Finding the share of Sb replaced by As that gives GaSb (zinc blende) the right shear modulus

The question is which share of Sb replaced by As gives GaSb (zinc blende) a shear modulus of 41 GPa, within a tolerance of 1 GPa. Each step is a calculation with LDA, carried out in VASP 6.6.1. Runs are available at 0, 25, 50, 75 and 100 % and at no other settings.

A first calculation at 50 % yields 37 GPa. Since the value is too low and the direction is not yet known, a second run is made at 100 %. It yields 46 GPa.

A linear estimate from the last two runs points to roughly 72 %, so the next run uses the nearest available setting, 75 %, and yields 41 GPa. With that, the target of 41 GPa is met within the tolerance, and three runs turned out to be enough.